**Finding the share of Ga replaced by In that gives GaSn (I-4m2) the wanted lattice parameter c**

Goal: the share of Ga replaced by In that brings the lattice parameter c of GaSn (I-4m2) to 3.1819 Å, within 0.0040 Å. Each run is a calculation with PBE in the unnamed code. The setup allows runs at 0, 33.3, 66.7 and 100 %, with no settings in between or beyond these.

I start at 100 %, which gives 3.2046 Å. The value from the first run, taken at an end of the range, was too high. The settings left to try all lie on the same side of it. Of these, 33.3 % is next, with a result of 3.1583 Å. A straight line through the last two runs reaches the target at about 67 %. The nearest available setting is 66.7 %, which gives 3.1845 Å. This lies within the tolerance of the target, so the search ends here.